Search over biaxial strain in the (010) plane for a chosen in-plane stress of Nb3MoSe8 (Pmm2)

The target is an in-plane stress of −5.317 GPa for Nb3MoSe8 (Pmm2), with a tolerance of 0.500 GPa. The setting varied is the biaxial strain in the (010) plane. Each run uses rev-vdW-DF2 in VASP. Calculations are available only at -3, -1.5, +1.5 and +3 %.

Run 1 is at −1.5 % and gives −2.508 GPa.

A result that is too high calls for a change of setting. The change is chosen because more stretching needs more tensile stress. −3 % is taken next. It yields −5.635 GPa.

This is within the tolerance. The search ends here.